The question is which of 14 crystals of space group P1 has a Debye temperature of 632.3 K, within 20.0 K. The Debye temperature is calculated one candidate at a time with SevenNet-l3i5 in SevenNet. Earlier calculations give the volume per atom for every candidate. The following table lists them.

| candidate | volume per atom (Å³) |
|---|---|
| Al2GaInSbP3 | 24.4 |
| ScInSiGeO7 | 12.6 |
| Mg4Hf2SiGeN8 | 13.0 |
| Si4GeSnN8 | 11.0 |
| Mg2Zn4CdSnO8 | 13.6 |
| Si16GeC3 | 17.1 |
| La9Pd2Pt4 | 28.2 |
| RbKIn2B2P4H2O18 | 12.8 |
| YScIn2N4 | 13.1 |
| Al3GaPb2O8 | 15.0 |
| ZnCu2GeTeSe3 | 23.8 |
| Ga2CuAgTe2SeS | 26.0 |
| Cd4SiGe3As4P4 | 24.4 |
| CsAlSiO4 | 16.9 |

Within crystals of space group P1, the volumes per atom and Debye temperatures from earlier results mostly move in opposite directions. A larger volume per atom thus points to a lower Debye temperature. This guides which candidate is tried next. The calculation for Si4GeSnN8 comes first. It yields 716.3 K. The target is lower than this result. A candidate with a larger volume per atom is therefore chosen. Mg2Zn4CdSnO8, at 13.6 Å³, gives 281.4 K. The target is estimated at a volume per atom of about 11.5 Å³ by a straight line through the last two points, and ScInSiGeO7, with 12.6 Å³, is the closest remaining choice. It gives 498.7 K. After three runs, the screening stops without a suitable crystal. The wanted volume per atom should lie between 11.0 Å³ and 12.6 Å³, given the results and the rule that guided the search. No candidate left to try falls inside this window. The nearest value came from Si4GeSnN8, with 716.3 K.